Adjusting strain along [010] under uniaxial stress to reach a set volume per atom for Li2TaNbO6 (C2)

Task: find the strain along [010] under uniaxial stress at which the volume per atom of Li2TaNbO6 (C2) reaches 11.863 Å³, within 0.006 Å³. Calculations use SevenNet-l3i5+D3(BJ) in SevenNet 0.13.0. Runs can only be made at the following settings: -0.5, 0, +0.5 and +1 %.

At 0 %, the first calculation yields 11.898 Å³.

Status: the value is too high. It is known that stretching a crystal usually gives it more volume. Setting −0.5 % lies on the side this indicates, and its result is 11.860 Å³.

This agrees with the target within tolerance, which ends the search.

An interpolation between the runs places exactly 11.863 Å³ at about −0.461 %.